Finding the strain along [11-20] under uniaxial stress for a set transverse strain in Nb3SnPb2O9 (P-3m1)

Runs with PET-OMAD-S in UPET determine the strain along [11-20] under uniaxial stress at which Nb3SnPb2O9 (P-3m1) has a transverse strain of −0.62 %, within 0.08 %. Only the settings -2, -1, +1 and +2 % are available for this search.

At +2 %, the first calculation gives −0.79 %. The current value is too low. It is known that a crystal that is stretched in one direction usually shrinks across it. This points the search to +1 %, and the run there gives −0.39 %. Between the neighbouring settings +1 % and +2 % the result passes −0.62 %, yet neither setting reaches the tolerance. The search reports +2 % as the closest, with −0.79 %, and estimates from a straight line that the target lies at about +1.6 %.